The question is this. At which strain along [1-100] under uniaxial stress does the volume per atom of CaZnFe4O8 (R3m) reach 11.61 Å³, within 0.01 Å³? We answer it with calculations using SevenNet-0 in SevenNet 0.13.0. The choice is restricted. Runs are possible at -4.5, -3, -1.5 and 0 %, and not at values in between.

A first calculation at 0 % gives 11.81 Å³. Here the result is too high. Since stretching a crystal usually gives it more volume, we can tell where to look rather than guess. The next run uses -3 %, and it yields 11.68 Å³. Drawing a straight line through the last two results, we expect the target near -4.6 %. We run at -4.5 %, the closest setting available, and obtain 11.61 Å³. This meets the target of 11.61 Å³ within the tolerance. The search took three runs.